# Selecting among crystals that contain cadmium by volume per atom

Which of 14 crystals that contain cadmium has a volume per atom of 36.6 Å³, within 0.9 Å³? We answer this by calculating the volume per atom of one candidate after another with PBE in SIESTA 5.4.2. Below, each candidate is listed with its known mean atomic mass.

```
candidate    structure  mean atomic mass (u)
MgZn3CdO5           Cm                    41
Mg3CdHg2Te6         Pm                   113
CdGeN2             R3m                    53
CdHg4Te5         I-4m2                   155
Zn3CdO4           Amm2                    47
CdSe2             Pa-3                    90
Na4Cd2CS2       P4/mmm                    44
CdHgO2          P4/mmm                    86
Zn3CdO4             Pm                    47
Cd4Te3S             Pm                   108
MgCdHg2Te4          Pc                   131
CaCd         CsCl type                    76
MgCdHg2Te4          Pm                   131
GaInCd4O6         P2/m                    61
```

Among crystals that contain cadmium, a higher mean atomic mass mostly goes with a larger volume per atom, according to earlier results. The search uses this trend.

As the first candidate, Cd4Te3S has a volume per atom of 33.0 Å³. The value is too low. We therefore turn to Mg3CdHg2Te6, whose mean atomic mass is higher at 113 u, and obtain 35.1 Å³. Since the result falls short of the target, the next candidate has a higher mean atomic mass. This is MgCdHg2Te4 (Pc) (131 u), which gives 36.3 Å³. This crystal meets the target, and no further candidates are examined.